This page records a search for the pressure that brings the volume per atom of Ni6Cu2PdSn3 (P-3m1) to 12.900 Å³ (tolerance 0.020 Å³), using PET-MAD-S 1.6 in UPET. I have 0, 1.5, 3, 4.5 and 6 GPa to choose from when setting up runs, and nothing in between.

First run: 0 GPa, result 13.265 Å³. The result so far is too high. Since pressure lowers the volume per atom, I moved to 3 GPa, which gives 13.009 Å³. Drawing a straight line through the last two results puts the target near 4.3 GPa. So next is 4.5 GPa, giving 12.891 Å³. This meets the target of 12.900 Å³ within the tolerance, and I stopped after three runs.